Our target is a band gap of 3.87 eV, with a tolerance of 0.10 eV. The candidates are 12 crystals of space group I4/mmm. We compute their band gaps one by one with PBE0@PBE in GPAW 26.7.0. The crystal structures were relaxed beforehand with PBEsol. The table below gives the known mean atomic mass of every candidate.

```
candidate   mean atomic mass (u)
Ba2SnO4                     65.3
SrLi2Nb2O7                  33.3
Ca4As2O                     46.6
Ca4Sb2O                     60.0
Ag3BrCl2                    79.1
Pb3Te2Se                   159.3
Ca4Bi2O                     84.9
BaSe2                       98.4
Ca4P2O                      34.0
Pb3SeS2                    127.4
Ta2O5                       63.1
Cs2HgF4                     77.5
```

Earlier results give us a guide for crystals of space group I4/mmm. In them, the mean atomic mass and the band gap mostly move in opposite directions. So a higher mean atomic mass points to a smaller band gap.

A first calculation for Ag3BrCl2 yields a band gap of 2.63 eV. The last result lies below the target. We pick Ca4As2O, since its mean atomic mass of 46.6 u is lower. Its result is 2.74 eV. This is too low. So we choose a crystal with a lower mean atomic mass: SrLi2Nb2O7, with 33.3 u. It gives 4.21 eV. From the last two points, a straight line predicts a mean atomic mass of roughly 36.4 u. The nearest remaining crystal is Ca4P2O, with 34.0 u. It yields 2.85 eV. The results so far, together with the rule that guided the search, place the wanted crystal at a mean atomic mass between 33.3 u and 34.0 u. None of the untried candidates has a mean atomic mass in that range. The closest result was that of SrLi2Nb2O7, at 4.21 eV. The search therefore ends here without a match.